Among 12 crystals of three elements, a crystal is sought whose density is 2.603 g/cm³ ± 0.300 g/cm³. Candidates are calculated one by one with PBE in CP2K 2026.2.

Known mean atomic mass of the candidates:

| candidate | structure | mean atomic mass (u) |
|---|---|---|
| Zr2In3Au3 | Amm2 | 140 |
| Mg5ZnSe6 | Cmmm | 55 |
| TiMoSe4 | Imma | 77 |
| SiAs2O7 | P2_1/c | 29 |
| CuInS2 | I-42d | 61 |
| Sn2CO6 | C2 | 38 |
| LaSc2F9 | Cmmm | 33 |
| NaLuS2 | R-3m | 66 |
| Hf5SiN8 | I-4 | 74 |
| Si3CO8 | C2 | 19 |
| AlSb3P4 | Pmm2 | 65 |
| LaPtSn | P-62m | 151 |

For crystals of three elements, earlier results indicate that the density is mostly higher where the mean atomic mass is higher. The search uses this as a guide.

The first candidate is Hf5SiN8, with a density of 9.430 g/cm³. The result exceeds the target. The next candidate has a lower mean atomic mass: Si3CO8 (19 u), giving 2.578 g/cm³. With this result the crystal matches the target of 2.603 g/cm³ within the tolerance, and the search stops.